Target: a volume per atom of 34.8 Å³ ± 1.0 Å³, sought among 11 crystals that contain caesium. Each candidate is a separate MACE-MPA-0 calculation in MACE. The candidates and their previously known mean atomic mass are listed here.

```
candidate	structure	mean atomic mass (u)
Cs3NbO8	I-42m	52
CsMn2B2	I4/mmm	53
CsLiTa2O6	Fm-3m	60
CsRbAl2As2O7	Imm2	41
Cs2KInI6	Fm-3m	118
CsCuCl2	P4/nmm	67
Cs2InAuBr6	Fm-3m	106
Cs2Cd2I5Br	I4/mmm	121
Cs2Al2As2O7	Imm2	45
CsI3	Pnma	128
Cs4Bi2AsCl3	Cm	113
```

Earlier work on crystals that contain caesium suggests that their mean atomic masses and volumes per atom mostly rise together, a higher mean atomic mass going with a larger volume per atom. That guided the selection here.

The first candidate is CsRbAl2As2O7, with a volume per atom of 19.0 Å³.

To bring the value up, a candidate with a higher mean atomic mass is needed. CsCuCl2, whose mean atomic mass is 67 u, gives 28.7 Å³.

The value is below the target, so Cs4Bi2AsCl3 is chosen for its higher mean atomic mass of 113 u. Its result is 49.1 Å³.

With the result too high, the next choice is Cs2InAuBr6, which has a lower mean atomic mass (106 u). The calculation gives 35.3 Å³.

Target reached: Cs2InAuBr6 gives 35.3 Å³, after four runs in total.